Target: a formation energy of -0.59 eV/atom ± 0.10 eV/atom, among 15 crystals of space group Immm. Each formation energy is calculated individually with r2SCAN in VASP 6.6.1.

Known values of mean nearest-neighbour distance from earlier calculations are collected here for all candidates.

| candidate | mean nearest-neighbour distance (Å) |
|---|---|
| ScTi2N3 | 2.136 |
| Ge2PbSe3 | 2.823 |
| BiSbSe3 | 2.866 |
| ZrHf2O6 | 2.181 |
| MgScB4 | 2.017 |
| HfSiGe2O8 | 1.848 |
| SrMg2O3 | 2.120 |
| Ti3VO8 | 1.936 |
| YSc2N3 | 2.275 |
| Sc2Ga2InN5 | 2.168 |
| TiNb3O8 | 1.978 |
| Ir3RuO8 | 1.961 |
| HfSi3O8 | 1.804 |
| CoPt2Si6 | 2.344 |
| TaNb2P3 | 2.489 |

Among crystals of space group Immm, a larger mean nearest-neighbour distance has mostly gone with a higher formation energy in earlier results. The search uses this to pick candidates.

We start with TiNb3O8. Its formation energy comes out as -2.95 eV/atom. Since the value is too low, we choose TaNb2P3, whose mean nearest-neighbour distance is larger at 2.489 Å. The result is -0.64 eV/atom. The search therefore ends here, with this crystal as the one sought.